At which biaxial strain in the (100) plane does the minimum direct gap of Ba3TiSn2O9 (P4/mmm) come to 2.28 eV, within 0.02 eV? This is answered with calculations in VASP, using r2SCAN. Runs can be carried out at -1.6, -0.8, 0, +0.8 and +1.6 % and at no other settings.

The search starts at 0 %. The result is 2.40 eV.

The value so far is too high. The direction of change is not yet known. A run at +0.8 % is made to find it. It gives 2.27 eV.

The result falls inside the tolerance. The search is complete.

An interpolation between the runs puts exactly 2.28 eV at about +0.738 %.